I searched 13 crystals of three elements for a maximum zone-centre phonon frequency without LO shift of 947 cm⁻¹, allowing 20 cm⁻¹ either way, calculating one candidate at a time with MACE-MPA-0 in MACE 0.3.16.

For reference, this table shows the volume per atom of each candidate from earlier calculations.

```
candidate,structure,volume per atom (Å³)
CoAgW2,Pmmm,14.7
Mg6CuS7,R-3m,17.5
LaYO3,P3m1,15.3
FeCo2Pt2,I4/mmm,13.2
CoAgRu2,P6/mmm,17.0
Ir4Si3Ge,R3,13.6
ScCrB4,Pmmm,8.6
K6CO,P-6m2,31.3
HfMoN2,P4/nmm,11.2
Hg2SbBr,P3m1,32.3
Cd2SeS,P4/mmm,22.3
Sc4GeO8,C2/m,12.3
Al2CoMo,P4/mmm,13.3
```

The choice of candidates follows earlier results for crystals of three elements: there, those whose volume per atom is larger mostly have a maximum zone-centre phonon frequency without LO shift that is lower.

1. I started with K6CO, whose maximum zone-centre phonon frequency without LO shift came out as 272 cm⁻¹.
2. The result was below the target, so the next run was HfMoN2, with its smaller volume per atom of 11.2 Å³. It gave 539 cm⁻¹.
3. To bring the value up, I turned to a crystal with a smaller volume per atom. That was ScCrB4, at 8.6 Å³, which gave 952 cm⁻¹.

Since this result is within the tolerance, I stopped here. This is the crystal the search was for.